Which of 11 films with (11-20) faces has a surface energy of 1.81 J/m², within 0.08 J/m²? To find out, we calculate the surface energy of one candidate after another with PET-OMAD-S in UPET 0.3.1.

The table below gives the mean nearest-neighbour distance of the candidates, as obtained in earlier calculations.

\begin{tabular}{lrrr}
\hline
candidate & crystal structure & film & mean nearest-neighbour distance (Å) \\
\hline
In3SbAsP(11-20) & P3m1 & 6.5 Å & 2.617 \\
AlAg(11-20) & R-3m & 8.8 Å & 2.706 \\
Ti3AlN4(11-20) & P3m1 & 6.4 Å & 1.881 \\
LiHfGa(11-20) & P-6m2 & 4.4 Å & 2.686 \\
ZnCd4Te5(11-20) & R3m & 9.1 Å & 2.718 \\
GeSb2Se4(11-20) & R-3m & 7.6 Å & 2.501 \\
ZrMoP2(11-20) & P-6m2 & 8.2 Å & 2.438 \\
HfVN2(11-20) & P-6m2 & 8.9 Å & 2.030 \\
Al2Ga3P5(11-20) & R3m & 3.9 Å & 2.287 \\
ZnAl3C3(11-20) & R3m & 5.1 Å & 1.890 \\
GaBSb2(11-20) & R3m & 4.0 Å & 2.297 \\
\hline
\end{tabular}

Among films with (11-20) faces, a larger mean nearest-neighbour distance has mostly gone together with a lower surface energy in earlier results. The search uses this as a guide.

Starting with In3SbAsP(11-20), we obtain a surface energy of 0.51 J/m². The result lies below the target. We therefore move to a smaller mean nearest-neighbour distance and calculate Al2Ga3P5(11-20) (2.287 Å), which yields 0.77 J/m². Since the value is too low, the next candidate is Ti3AlN4(11-20), with a smaller mean nearest-neighbour distance of 1.881 Å. Its result is 1.86 J/m². This is the crystal that was looked for, so the search ends here.